Locating a target ionisation energy among films that contain silicon

The question is which of 11 films that contain silicon has an ionisation energy of 5.54 eV, within 0.10 eV. The ionisation energy is calculated with r2SCAN in VASP, one candidate at a time. Before these calculations, the structures were relaxed with PBEsol.

The following table gives, for each candidate, the band gap obtained in earlier calculations.

```
candidate       crystal structure             film  band gap (eV)
Si3Ge(11-20)                  R3m  9.7 Å, H-capped          1.258
SiGe2Sn(11-20)                R3m  6.2 Å, H-capped          1.601
TaSiC2(11-20)                 R3m            6.4 Å          0.308
MgSiN2(11-20)                P3m1            9.3 Å          2.151
SiC3(11-20)                   R3m            4.2 Å          0.696
Si2N2O(110)                Cmc2_1            9.4 Å          4.217
Si3Sn(11-20)                  R3m  8.1 Å, H-capped          1.377
NaAlSi(100)                P4/nmm            8.2 Å          0.198
ZrSiO4(100)                 I-4m2            9.3 Å          3.254
SiGeO4(100)               P-42_1m            8.6 Å          3.675
Si2Sn(010)                   Imm2  6.1 Å, H-capped          1.302
```

Since earlier results for films that contain silicon mostly pair a larger band gap with a higher ionisation energy, the search is steered accordingly.

The calculation for MgSiN2(11-20), taken first, yields 4.85 eV. The result is too low, which points to a larger band gap. The next candidate is therefore ZrSiO4(100), with a band gap of 3.254 eV, and it gives 5.60 eV. This crystal matches the target, and the search ends here.